# Using the pressure to reach a given density for Sc3GaO6 (R3)

Using the unnamed code with r2SCAN+D3(BJ)-ATM, we search for the pressure at which the density of Sc3GaO6 (R3) equals 4.48 g/cm³ within 0.02 g/cm³. Calculations can only be run at the following settings: 0, 5, 10 and 20 GPa.

We start at 0 GPa, which gives 4.23 g/cm³. At this stage the value is too low. We know that pressure raises the density, so we move to 5 GPa and obtain 4.35 g/cm³.

From a straight line through the two most recent points, the target lies near 10.4 GPa. At 10 GPa, the nearest available setting, the result is 4.47 g/cm³. The target of 4.48 g/cm³ is met within the tolerance, and the search ends here.

Below is a summary of all the runs, kept in the order in which they were made.

| pressure (GPa) | density (g/cm³) |
|---|---|
| 0 | 4.23 |
| 5 | 4.35 |
| 10 | 4.47 |